The aim is a mean nearest-neighbour distance of 2.3343 Å for GaP (zinc blende), with a tolerance of 0.0010 Å. The required biaxial strain in the (001) plane is located by a series of r2SCAN+D4 calculations in VASP. The settings considered here are restricted to -3, -2, -1 and 0 %.

A first calculation at 0 % gives 2.3518 Å.

It is known that stretching a crystal usually moves its atoms apart. With the current value too high, the calculation was therefore repeated at -2 %, which yielded 2.3341 Å.

The result is therefore sufficiently close to the target of 2.3343 Å, and no further runs were needed.

An exact value of 2.3343 Å would correspond, by interpolation between the runs, to roughly -1.98 %.